Which of 12 crystals of space group R3m has an effective hole mass of 0.154 mₑ, within 0.030 mₑ? To find out, I calculated the effective hole mass of the candidates one at a time with r2SCAN+rVV10 in VASP. The structures were not relaxed in these calculations but had been relaxed with r2SCAN before.

From earlier calculations, the minimum direct gap of every candidate is already known. The values are as follows.

| candidate | minimum direct gap (eV) |
|---|---|
| CsLuBr2Cl2 | 4.9 |
| TiSnPb2O6 | 3.1 |
| Ga7As6P | 1.1 |
| GaB4N5 | 3.4 |
| ZrTiPb2O6 | 3.1 |
| Ga3In2P5 | 1.2 |
| Al7As6P | 2.5 |
| AlB4N5 | 4.6 |
| Zn4PbTe4Se | 1.0 |
| AlGa2In2P5 | 1.2 |
| Zn3Cd2SeS4 | 1.7 |
| MgZnSe2 | 2.2 |

The search was guided by a trend seen in earlier results for crystals of space group R3m, namely that a larger minimum direct gap mostly comes with a larger effective hole mass. The search began with Zn3Cd2SeS4, which gave 0.363 mₑ. Since this exceeds the target, I turned to a crystal with a smaller minimum direct gap, namely Ga7As6P (1.1 eV), and obtained 0.142 mₑ. This is the crystal sought. The search took two runs in total.